Using the biaxial strain in the (001) plane to bring the in-plane stress of Si4Ge3Sn3 (Imm2) to a chosen value

The question was at which biaxial strain in the (001) plane the in-plane stress of Si4Ge3Sn3 (Imm2) would reach -1.3 GPa, within 0.1 GPa, and we answered it with GFN1-xTB calculations in tblite 0.8.0. Only the settings -1.5, -0.75, +0.75 and +1.5 % are admissible for the calculations.

The first run, at -0.75 %, gave -0.7 GPa.

Since more stretching needs more tensile stress, and our value was too high, we went to -1.5 % next. It came out at -1.3 GPa. So we had hit the target within the tolerance and stopped.